This entry looks for a change in volume per atom of -1.645 %, to within 0.100 %, among 10 point defects in crystals that contain magnesium, calculating one candidate at a time with EAM in LAMMPS. Known distances to the site's neighbours of the candidates, taken from earlier calculations:

```
candidate,crystal structure,defect,mean distance to neighbours (Å)
MgPd2Pt5,I4/mmm,"Ag-doped, cell of 32 atoms",2.7695
MgCu2,cubic Laves,"Ag-doped, cell of 24 atoms",2.6196
Mg5Al3,Amm2,"Pb-doped, cell of 64 atoms",3.1573
Mg2Al5,I4/mmm,"Ag-doped, cell of 35 atoms",2.9712
Mg2AgPd,Cmmm,"Au-doped, +1.2% biaxial strain in the (110) plane, cell of 32 atoms",3.0783
MgAg,P4/mmm,"Au-doped, +1.5% biaxial strain in the (001) plane, cell of 32 atoms",3.1295
MgPb2,P-6m2,25% Au,3.2484
MgAuPd6,P4/mmm,"Ag-doped, cell of 32 atoms",2.7940
Mg,hcp,6.25% Ag,3.1366
Mg7Ti,P-6m2,"Ag-doped, cell of 24 atoms",3.0859
```

Guiding the choice: in earlier results for point defects in crystals that contain magnesium, those with a larger distance to the site's neighbours mostly had a smaller change in volume per atom.

Starting with Ag-doped Mg2Al5, the result is -0.951 %. Above target, so the next pick is Ag-doped Mg7Ti, whose distance to the site's neighbours, 3.0859 Å, is larger. Result: -1.240 %. The two most recent results, joined by a straight line, point to a distance to the site's neighbours of roughly 3.2466 Å. MgPb2 with 25% Au, with 3.2484 Å, is the nearest remaining candidate, and its calculation gave -1.658 %. That matches the target within tolerance, and the search ends with this crystal.